The target is a band gap of 3.64 eV for CdBr2 (R-3m), to within 0.02 eV. The setting varied is number of layers, and each run uses r2SCAN+D3(BJ) in GPAW 26.7.0. Calculations are available only at the following settings: 1, 2, 3 and 5 layers.

The first run, at 5 layers, gives 3.56 eV.

Too low a value at the very first setting, which lies at one end of the range, leaves settings on one side only. Of these, 3 layers is tried next and gives 3.64 eV.

The search is complete after two runs, since the result lies within the tolerance.